Screening films with (100) faces for a target ionisation energy

Here we look for a crystal among 11 films with (100) faces with an ionisation energy of 4.763 eV, within 0.100 eV, calculating the ionisation energy with LDA in GPAW candidate by candidate. All calculations start from structures that had already been relaxed with PBE. For each candidate, the band gap is known from earlier calculations:

```
candidate	crystal structure	film	band gap (eV)
GaInP2(100)	Pmn2_1	8.1 Å	1.634
CuAgAs2S2(100)	Pmn2_1	5.8 Å	0.996
CO2(100)	P4_12_12	4.1 Å	4.653
SiGe2Pb(100)	Pmn2_1	4.2 Å	0.410
LiP5(100)	Pna2_1	5.2 Å	0.615
TaIrSi2(100)	Pmn2_1	4.1 Å	0.196
Li2SO4(100)	P2_1/c	8.1 Å	5.790
RbAlF4(100)	P4/mbm	10.4 Å	5.645
NbGaO4(100)	Cmmm	13.1 Å	1.103
Cd2HgTe3(100)	I-4m2	9.4 Å	0.973
Al2SeS(100)	Pmn2_1	5.6 Å	0.536
```

As a guide, earlier results show that films with (100) faces with a larger band gap mostly have a higher ionisation energy.

The search starts with CuAgAs2S2(100), which gives 5.182 eV.

That is too high, so the next candidate has a smaller band gap: SiGe2Pb(100), with 0.410 eV. It gives 4.498 eV.

The last two results, joined by a straight line, suggest a band gap of about 0.637 eV. Next is therefore LiP5(100), at 0.615 eV, the nearest remaining candidate, giving 4.753 eV.

That is close enough to 4.763 eV, which makes this the crystal the search was after.